This section determines the pressure that gives ScAlMgO4 (R3m) a maximum zone-centre phonon frequency without LO shift of 717.7 cm⁻¹, within 2.0 cm⁻¹, from PET-OMAD-S calculations in UPET 0.3.1. The available settings are limited to 0, 2, 4 and 8 GPa.

Our starting point is 8 GPa, with a result of 748.7 cm⁻¹. The result at the extreme setting exceeds the target, which leaves settings on a single side. Of these, 4 GPa is the next to run, and it returns 727.7 cm⁻¹.

A straight line through the last two runs reaches the target at about 2.1 GPa. The nearest available setting is 2 GPa, which gives 717.0 cm⁻¹. This value is within the tolerance, which ends the search.

The next table records the complete sequence of runs described in this section, in the order in which we made them.

```
pressure (GPa)	max. phonon at Γ, no LO shift (cm⁻¹)
8	748.7
4	727.7
2	717.0
```